For LiAlS2 (P-4m2), the share of Al replaced by Ga giving a band gap of 1.41 eV, within 0.05 eV, is located through PBE+D3(BJ) calculations in the unnamed plane-wave code. Permitted settings for the runs are 0, 33.3, 66.7 and 100 %. Intermediate values are not available.

The search begins at 0 %, with a result of 2.49 eV. The first run already used a setting at the end of the range, and its value came out too high. That leaves only the settings on one side of it, so the next run uses 66.7 %. It gives 1.66 eV. A straight-line estimate gives about 87 %. The nearest setting, 100 %, yields 1.44 eV. This is close enough to 1.41 eV. The search is complete.